For BN (zinc blende), the biaxial strain in the (001) plane giving a band gap of 5.5 eV (within 0.1 eV) is determined by G0W0@PBE calculations in VASP. All structures had been relaxed with PBEsol before these calculations. Results can be obtained for -4.5, -3, -1.5 and 0 %, but not for intermediate or other settings.

The run at 0 % comes first and gives 6.1 eV. With the value of the first run too high at the extreme setting, the search can proceed in one direction only. It continues with -1.5 %, giving 5.9 eV. A straight line through the two latest results meets the target near -4.5 %, so -4.5 % is run next. It gives 5.5 eV. This is within tolerance of the target, 5.5 eV, and the search ends after three runs.